Search for the pressure that sets the lattice parameter c of Ga2In3As3P2 (R3m)

We determine, with GFN1-xTB calculations in tblite, the pressure that brings the lattice parameter c of Ga2In3As3P2 (R3m) to 50.72 Å within 0.03 Å. The available settings are limited to 0, 1, 2 and 3 GPa.

We start at 2 GPa, which gives 50.90 Å. It is known that pressure usually shortens the lattice parameters. With the value so far too high, the search moves to 3 GPa, which yields 50.73 Å. This run is within the tolerance, and the search concludes after two runs.